**Dependence of the band gap of CdF2 (fluorite) on pressure**

This section determines the pressure required for CdF2 (fluorite) to reach a band gap of 3.930 eV within 0.020 eV. All runs were performed in GPAW 26.7.0 at the r2SCAN level. Runs can be carried out at 0, 3, 6, 9 and 12 GPa and at no other settings.

An initial calculation at 3 GPa resulted in 3.860 eV.

As the result lies below the target and the trend is not yet known, a second point was calculated at 0 GPa, with the result 3.772 eV.

From a straight line through the last two points, the target is expected at approximately 5.4 GPa, so the nearest available setting, 6 GPa, was used next, giving 3.939 eV.

The target is thus reached at 6 GPa, with 3.939 eV, after three runs.